## Crystals that contain copper screened for a given longitudinal speed of sound

The task was to find which of 12 crystals that contain copper had a longitudinal speed of sound of 5.7 km/s, within 0.1 km/s. The longitudinal speed of sound was calculated with MACE-MPA-0 in MACE for one candidate at a time.

For each candidate, the mean nearest-neighbour distance was available from previous calculations. These values are listed here.

```
candidate       structure  mean nearest-neighbour distance (Å)
In2Ni3Cu            P-6m2                                2.529
Al3CuP2S2           P-4m2                                2.337
Cu7Mo6               R-3m                                2.495
Ti2CuAg              P4mm                                2.703
CuI           zinc blende                                2.635
Zn2CuO3              P3m1                                1.986
Cu2SiGeAs2S2          R3m                                2.276
NiCu5Sn2             Pmm2                                2.627
CuIr                 P3m1                                2.601
CdCu2SiTe3Se           Cm                                2.514
Co5Cu                  Cm                                2.461
La2YCu3O6            C2/m                                1.965
```

Among crystals that contain copper, earlier results indicated that the longitudinal speed of sound was mostly lower where the mean nearest-neighbour distance was larger. The search was guided by this. NiCu5Sn2 was taken first, and its longitudinal speed of sound came out at 4.3 km/s. Since the value was too low, the next candidate had a smaller mean nearest-neighbour distance. This was Al3CuP2S2, with a mean nearest-neighbour distance of 2.337 Å, and it gave 6.7 km/s. A linear estimate based on the last two results gave a mean nearest-neighbour distance of about 2.458 Å. Co5Cu, with 2.461 Å, came nearest of the candidates left and gave 5.7 km/s. This was the crystal in question, found after three runs.